Using LDA in PySCF, we calculate the band gap of 14 crystals that contain strontium one by one until one reaches 4.497 eV within 0.200 eV. Structures come from an earlier relaxation with PBEsol.

The mean atomic mass is available for all candidates:

```
candidate         structure  mean atomic mass (u)
SrHfO3               I4/mcm                    63
Sr2ZrPbO6            P4/mmm                    57
SrHfO3                 R-3c                    63
SrTe              rock salt                   108
SrLi2SiO4            P3_121                    24
SrHF           half-Heusler                    36
SrF2               fluorite                    42
SrZn2Sb2              P-3m1                    92
SrPbTe2              P4/mmm                   138
SrZrO3     cubic perovskite                    45
Sr2SeS               P4/mmm                    72
Sr3Ca            Cu3Au type                    76
SrZrO3                  R3c                    45
Sr4SeS3               Pm-3m                    66
```

Earlier results show that for crystals that contain strontium the mean atomic mass and the band gap mostly move in opposite directions: a higher mean atomic mass, a smaller band gap. The choice follows this rule.

The first candidate is SrTe, with a band gap of 1.708 eV.

This is too low, so next is a crystal with a lower mean atomic mass: Sr4SeS3, with 66 u. It gives 2.496 eV.

Too low. We move to a lower mean atomic mass and take SrHF (36 u), which gives 4.367 eV.

This is the crystal that was looked for, and the search ends.